The target is a band gap of 3.91 eV for LaAlO3 (R-3c), with a tolerance of 0.01 eV. The setting varied is the pressure. Each run uses PBEsol in the unnamed code. Calculations could be carried out at -2, -1, 0, 1.8, 4.2, 9, 18, 30, 45 and 60 GPa and at no other settings.

The first run, at 0 GPa, gives 3.94 eV. The value exceeds the target. A second run at -1 GPa is needed to find the direction. It yields 3.95 eV. That step led away from the target. So the next setting is 1.8 GPa, in the opposite direction. The result is 3.93 eV. A straight line through the last two runs reaches the target at about 4.6 GPa. The nearest available setting is 4.2 GPa. It gives 3.91 eV. This is close enough to the target value of 3.91 eV. The search therefore ends.